The volume per atom of AgSbSe2 (P4/mmm) is to be brought to 23.524 Å³, within 0.010 Å³. The required strain along [110] under uniaxial stress is found by runs with r2SCAN, done in GPAW 26.7.0. The runs are limited to -0.75, 0, +0.75 and +1.5 %.

The search is started at +1.5 %. The result is 23.725 Å³.

0 % is chosen next. The reason is that the current value is too high and stretching a crystal usually gives it more volume. The run at 0 % gives 23.524 Å³. The result is close enough to 23.524 Å³, and the search is complete.